At which strain along [001] under uniaxial stress does the uniaxial stress of Mn2Fe2Ni3Pd (P4mm) come to 1.6 GPa, within 0.2 GPa? Calculations with PBEsol in VASP 6.6.1 answer the question. Runs exist only at the following settings: -1.5, -0.75, +0.75 and +1.5 %.

We start at −0.75 % and obtain −0.9 GPa. The current value is too low, and more stretching needs more tensile stress. The search therefore continues with +0.75 %, where it finds 0.8 GPa. A straight line through the last two runs reaches the target at about +1.46 %. The nearest available setting is +1.5 %, which gives 1.5 GPa. This value falls within the tolerance of the target, so the search ends here after three runs.